Matching a required work function within a set of films that contain germanium

The objective was a work function of 4.460 eV, within 0.030 eV, from one of 14 films that contain germanium. Candidates were calculated one after another in VASP with PBE.

Values of mean nearest-neighbour distance for all candidates, taken from previous calculations, were as follows.

```
candidate      crystal structure                     film  mean nearest-neighbour distance (Å)
YPdGe(110)          half-Heusler                    9.1 Å                                 2.64
GePb(110)            zinc blende                    6.8 Å                                 2.80
GeSn(010)                      –   8 Å, Ge at the surface                                 2.73
Mn3Ge(0001)             P6_3/mmc                    6.3 Å                                 2.51
Pd2SiGe(010)              Pmc2_1                   18.8 Å                                 2.47
CoNiSiGe(100)               P2_1                    9.2 Å                                 2.30
NiGe(010)                      –  10 Å, Ni at the surface                                 2.38
Pt2SiGe(010)              Pmc2_1                   18.2 Å                                 2.43
TiTaSiGe(100)               Pmmn                    7.2 Å                                 2.56
Ni3Si2Ge(001)                  –   8 Å, Ge at the surface                                 2.30
GeSnC2(11-20)                R3m                    6.8 Å                                 1.77
ScAuGe(100)               P4/nmm                    4.8 Å                                 2.70
NbIrGe(001)                 Pnma                    7.5 Å                                 2.55
NiPtSiGe(100)             Pmn2_1                    5.4 Å                                 2.35
```

The candidates were ordered using a trend found in earlier results for films that contain germanium: those with a larger mean nearest-neighbour distance mostly had a smaller work function.

1. A first calculation for Pt2SiGe(010) returned 4.612 eV.
2. To bring the value down, a larger mean nearest-neighbour distance was needed. NbIrGe(001), at 2.55 Å, was calculated and returned 4.457 eV.

This crystal satisfied the criterion, and the search was closed.